This section determines the biaxial strain in the (001) plane at which Ga3AlN4 (P-43m) has a band gap of 2.40 eV, within 0.01 eV, using AM05 in ABINIT. With PBEsol, the crystal structures had been relaxed prior to the calculations reported here. Runs are restricted to -2, -1, 0, +1 and +2 %, and no intermediate settings can be computed.

A first run at 0 % results in 2.37 eV. Too low so far. A single run cannot show the direction, so the next run is at +1 %, which gives 2.25 eV. The last step went the wrong way, so the next run is at -1 %, on the other side. It gives 2.40 eV. This lies within the tolerance, and the search ends here.